In this part we want to find which of 9 crystals that contain chlorine has a band gap of 2.89 eV, within 0.10 eV. The band gap is calculated for one candidate at a time with PBE in Quantum ESPRESSO. The table below lists the formation energy of each candidate, taken from earlier calculations.

| candidate | structure | formation energy (eV/atom) |
|---|---|---|
| CaNiPCl | I-4m2 | −0.7100 |
| Cu2GeP2Cl2 | Fmm2 | −0.1261 |
| MgVPCl | P4/mmm | −0.4710 |
| CsPbCl3 | I4/mcm | −1.5826 |
| LaCuAsCl | R3m | −0.8802 |
| Cs2YInBrCl5 | I4mm | −1.9440 |
| MgNiPCl | I-4m2 | −0.4526 |
| LaCuSbCl | R3m | −0.6812 |
| KCl | rock salt | −1.9974 |

Earlier results for crystals that contain chlorine show that those with a higher formation energy mostly have a smaller band gap. We used this to guide which candidate to try. The first candidate is LaCuSbCl, and its band gap comes out as 1.47 eV. The result is too low. LaCuAsCl, with a formation energy of −0.8802 eV/atom, is a candidate with a lower formation energy, and it gives 1.83 eV. A straight line through the last two results puts the target at a formation energy of about −1.4661 eV/atom. Of the candidates left, CsPbCl3 comes nearest (−1.5826 eV/atom), and it gives 2.39 eV. The value is below the target, so we picked Cs2YInBrCl5, which has a lower formation energy (−1.9440 eV/atom). Its result is 3.46 eV. We made four runs in total and did not find the crystal we were after. From what we have seen so far, and following the rule that guided the search, its formation energy should be somewhere between −1.9440 eV/atom and −1.5826 eV/atom. Unfortunately, no candidate we have not tried yet lies between those two values. The best we managed was 2.39 eV, for CsPbCl3.